Crystals that contain sulfur with a prescribed minimum direct gap

Among 13 crystals that contain sulfur, we look for one with a minimum direct gap of 0.84 eV, to within 0.06 eV. Candidates are calculated one after another with GFN1-xTB in tblite.

The table gives the volume per atom of the candidates, taken from earlier calculations.

| candidate | structure | volume per atom (Å³) |
|---|---|---|
| W2Mo2TeS7 | P3m1 | 17.40 |
| ZrHfTi2S8 | Cmm2 | 20.35 |
| W3MoSe5S3 | Cm | 18.29 |
| WMoSe2S2 | P-6m2 | 18.21 |
| ZrS2 | Pa-3 | 20.80 |
| WMoS4 | C2/m | 17.32 |
| W2Mo2Se3S5 | Cm | 17.98 |
| ZrSeS | Cm | 25.32 |
| TiS2 | Fd-3m | 18.79 |
| Zr3HfS8 | P1 | 21.18 |
| WMo3Se7S | P3m1 | 19.44 |
| ZrMoS5 | I4mm | 34.07 |
| W2MoSe2S4 | Cm | 17.70 |

The choice is guided by earlier results for crystals that contain sulfur: in these, a larger volume per atom mostly comes with a smaller minimum direct gap. For WMoS4, the first candidate, the calculated minimum direct gap is 1.72 eV. Too high, so a larger volume per atom is chosen: ZrSeS, at 25.32 Å³. Result: 0.52 eV. The last result is too low, so the next candidate has a smaller volume per atom: Zr3HfS8, with 21.18 Å³. It gives 0.80 eV. This crystal meets the target 0.84 eV within the tolerance, so it is the one sought. The search ends after three runs.